## The biaxial strain in the (0001) plane at which Hf2TeSe2S (P3m1) reaches a given volume per atom

This part of the data set asks at which biaxial strain in the (0001) plane the volume per atom of Hf2TeSe2S (P3m1) reaches 25.4 Å³, within 0.1 Å³. The answer comes from calculations with PBE+D3(BJ) in VASP. The data set contains runs for -2.4, -1.2, 0, +1.2 and +2.4 %, and for no other settings.

The first run, at 0 %, gives 24.5 Å³. So far the value is too low. It is known that stretching a crystal usually gives it more volume. This points to +2.4 % as the next setting, and the run there gives 25.4 Å³. This meets the target of 25.4 Å³ within the tolerance. The search took two runs in total.